Here is a search problem. Which of these 10 films with (0001) faces has a work function of 4.1 eV to within 0.1 eV? We answer it with VASP at the PBE level, one candidate after another.

For each candidate, the mean nearest-neighbour distance is known from earlier calculations and is shown in the table.

| candidate | crystal structure | film | mean nearest-neighbour distance (Å) |
|---|---|---|---|
| ScZn3(0001) | P6_3/mmc | 6.6 Å | 2.76 |
| Zr3N2(0001) | R-3c | 5.2 Å | 2.11 |
| Mg3Cd(0001) | P6_3/mmc | 10.2 Å | 3.14 |
| In2Tl3(0001) | – | 14 Å, In at the surface | 3.43 |
| Ti(0001) | – | 14 Å, Ti at the surface | 2.78 |
| HfNi3(0001) | P6_3/mmc | 10.7 Å | 2.55 |
| NiRe3(0001) | P6_3/mmc | 4.4 Å | 2.54 |
| Cu2Ag(0001) | – | 7 Å, Cu at the surface | 2.72 |
| In3Cu2(0001) | – | 14 Å, Cu at the surface | 2.82 |
| Al3Pd2(0001) | P-3m1 | 5.2 Å | 2.57 |

To choose the next candidate, we use a trend from earlier results for films with (0001) faces: where the mean nearest-neighbour distance is larger, the work function is mostly smaller. We start with In2Tl3(0001), which gives 3.7 eV. Being below the target, the result points to a smaller mean nearest-neighbour distance. For Mg3Cd(0001) (mean nearest-neighbour distance 3.14 Å), the calculation gave 3.9 eV. The last two results define a straight line that meets the target at a mean nearest-neighbour distance of around 2.85 Å. The nearest remaining crystal is In3Cu2(0001) (2.82 Å), which gives 4.1 eV. The calculation for In3Cu2(0001) gives 4.1 eV, which meets the target of 4.1 eV. In all, the search needed three runs.